Target volume per atom of Si4Ge3Sn5 (P3m1): determination of the strain along [1-100] under uniaxial stress

Target: a volume per atom of 26.89 Å³ for Si4Ge3Sn5 (P3m1), within 0.03 Å³, set by strain along [1-100] under uniaxial stress. Runs use GFN1-xTB in tblite. Runs can be performed at -4.5, -3, -1.5 and 0 % and at no other setting.

At 0 %, the first result is 27.13 Å³.

With the value too high and given that stretching a crystal usually gives it more volume, the next run uses -3 %. It gives 26.80 Å³.

A straight line through the last two runs reaches the target at about -2.2 %. The nearest available setting, -1.5 %, gives 26.97 Å³.

The search ends without a match. Settings -3 % and -1.5 % are neighbours whose results bracket 26.89 Å³, yet both fall outside the tolerance. Closest is -1.5 %, at 26.97 Å³, and a straight line between the two results meets the target near -2.2 %.